For Fe8Co7Ni (P4/mmm), we look for the pressure that brings the lattice parameter c to 22.57 Å, within 0.02 Å. Each setting is calculated with MEAM, using LAMMPS. Possible runs are restricted to the settings 0, 3, 6 and 9 GPa.

The first run, at 0 GPa, gives 22.79 Å. So far the result is too high. From physics we know that pressure usually shortens the lattice parameters. Following that, the next run is at 6 GPa, which gives 22.58 Å. The result falls within the tolerance. No further runs are needed.